The task is to find the pressure at which ZrHf3Si4 (Pmm2) has a change in volume per atom of −4.8 %, within 0.4 %. The calculations use MACE-MPA-0 in MACE. Runs are possible only at 3, 6, 9 and 12 GPa.

The first run, at 3 GPa, gives −2.5 %. The first run used a setting at one end of the range. Its value was too high. Only settings on one side remain. The next run uses 9 GPa. It gives −6.9 %.

A linear estimate from the last two runs puts the target at about 6.1 GPa. The closest setting on offer is 6 GPa. It gives −4.8 %. This lies within the tolerance. The search ends after three runs.